### SrRuO3 (I4/mcm): setting the volume per atom by biaxial strain in the (001) plane

Goal: find the biaxial strain in the (001) plane at which the volume per atom of SrRuO3 (I4/mcm) reaches 12.01 Å³, within 0.02 Å³. Calculations with PBEsol in Quantum ESPRESSO 7.5 are used to answer this. Of all possible settings, only -1.6, -0.8, 0, +0.8 and +1.6 % can be used in a run.

First run at +1.6 %: 12.11 Å³.

Current result is too high, and stretching a crystal usually gives it more volume. That points to +0.8 %, which comes out at 12.00 Å³.

That is within tolerance, so the search stops here.